## Screening crystals with the Heusler structure for a target shear modulus

This section searches 11 crystals with the Heusler structure for one with a shear modulus of 24.8 GPa, within 2.0 GPa, calculating one candidate at a time with PET-OMat-S in UPET 0.3.1. Earlier calculations give the following values of mean nearest-neighbour distance for the candidates.

```
candidate  mean nearest-neighbour distance (Å)
NaLi2As                                 2.7858
Ac2ZnGe                                 3.3731
LiNi2Sn                                 2.5935
LiNi2Ge                                 2.4535
ScInNi2                                 2.7154
LiNi2Si                                 2.3931
KNa2Sb                                  3.3819
TiAlNi2                                 2.5489
AlFe2Re                                 2.5222
Ac2ZnPb                                 3.5162
NbWMo2                                  2.7725
```

Since earlier results for crystals with the Heusler structure show a lower shear modulus mostly where the mean nearest-neighbour distance is larger, the candidates are chosen with this in mind. First comes AlFe2Re, whose shear modulus comes out as 64.0 GPa. For Ac2ZnGe, chosen for its larger mean nearest-neighbour distance of 3.3731 Å after a result that was too high, the calculation gives 21.2 GPa. The next candidate, NaLi2As, has a smaller mean nearest-neighbour distance (2.7858 Å), as the last result was too low. It gives 24.1 GPa. That is close enough to 24.8 GPa, so the search stops after three runs.